At which share of Li replaced by Cs does the volume per atom of LiF (rock salt) reach 21.41 Å³, within 0.90 Å³? This is answered here by calculations with PBEsol in VASP 6.6.1. For reference, the available settings are 0, 25, 50, 75 and 100 %, and no others.

At 0 %, the first calculation yields 8.02 Å³. Since the first run already used the outermost setting and fell short, only one side of the range is left to try. With 25 %, the value comes out at 16.57 Å³.

A linear estimate based on the two most recent runs points to about 39 %. Running at the nearest setting, 50 %, gives 20.91 Å³. With this, the target of 21.41 Å³ is reached within the tolerance, and no further runs are needed.